Using PBE+D3(BJ) in GPAW, runs at several settings of biaxial strain in the (0001) plane are made until the in-plane stress of TaWS4 (P-6m2) lies within 0.60 GPa of −6.12 GPa. Runs can be done only at -2, -1, +1 and +2 %.

A first calculation at +2 % yields 5.28 GPa. Next step: −1 %, chosen because the value is too high and more stretching needs more tensile stress. This run gives −2.93 GPa. Drawing a straight line through the last two results puts the target at about −2.2 %, so −2 % is run next and gives −6.06 GPa. The search therefore ends here, after three runs, with a result close enough to −6.12 GPa.